# Search over the biaxial strain in the (001) plane for a target band gap of AlGa4As5 (I-4)

For AlGa4As5 (I-4), the biaxial strain in the (001) plane was varied to bring the band gap to 0.729 eV, within 0.004 eV. Each run was a PBEsol calculation in GPAW. For this question, the available settings were -2.4, -1.6, -0.8 and 0 %, and each run used one of these values.

The search began at 0 %, with a result of 0.694 eV. Since the first run had been at the end of the available settings and its value was too low, the remaining candidates all lay on one side. Running -1.6 % next gave 0.757 eV. A straight line through the last two runs reached the target at about -0.89 %. The nearest available setting was -0.8 %, which gave 0.727 eV. This met the target of 0.729 eV within the tolerance, so the search was complete.

The runs were recorded in the table below in the same order as they were made.

| strain (%) | band gap (eV) |
|---|---|
| 0 | 0.694 |
| -1.6 | 0.757 |
| -0.8 | 0.727 |